At which pressure does Si2GeSnO8 (Immm) have a mean nearest-neighbour distance of 1.826 Å? A deviation of up to 0.001 Å is accepted. The search uses PBEsol calculations run in VASP. Runs are possible only at the following settings: 0, 3, 6, 9 and 12 GPa.

The search starts at 12 GPa. The result is 1.800 Å.

Status: the value is too low. Known relation: pressure usually brings the atoms closer together. Next setting: 6 GPa. Result: 1.812 Å.

The last two results define a straight line. It meets the target near -1.0 GPa. The next run is at 0 GPa, the nearest available setting, and gives 1.826 Å.

This value is within the tolerance around the target of 1.826 Å. The search is complete after three runs.